Our candidates are 11 crystals of space group Pbcm. The goal is a volume per atom of 18.59 Å³, within 0.30 Å³. Each calculation uses PBE in VASP and covers one crystal.

For each candidate we already know the mean atomic mass. The table lists it.

```
candidate,mean atomic mass (u)
TaCo2Ge2,89
HfCrFeGe2,86
CaVPd,66
NaHO,13
ScMn2Si2,42
HfAl2Ni2,70
ScCo2Ge2,62
Sm3Mn2SiGe,95
Er3Co2Si2,97
PrEr2Co2Ge2,106
LaCrSb3,111
```

Earlier results for crystals of space group Pbcm show that those with a higher mean atomic mass mostly have a larger volume per atom. We use this to guide the choice.

We start with PrEr2Co2Ge2. The result is 19.91 Å³. This is too high, so we go to a crystal with a lower mean atomic mass. That is Er3Co2Si2, with 97 u. Its result is 18.43 Å³. That is close enough to 18.59 Å³. This crystal is the one we wanted.